Calculations with PBEsol in VASP are used to find the share of In replaced by Mg for which GaIn3 (I4/mmm) attains a lattice parameter c of 8.7950 Å, to within 0.0300 Å. The settings considered here are restricted to 33.3, 66.7, 83.3 and 100 %.

An initial run is made at 33.3 % and results in 9.1171 Å.

The first calculation used the setting at one end of the range and gave a value above the target. The search was accordingly restricted to the remaining side, where 66.7 % yielded 9.0317 Å.

The previous step fell short in the right direction. The next run is therefore made at 100 %, giving 8.5748 Å.

A straight line through the last two runs reaches the target at about 84 %. The nearest available setting, 83.3 %, gives 8.8112 Å.

With this value, the target of 8.7950 Å is met within the tolerance, so the search was ended after four runs.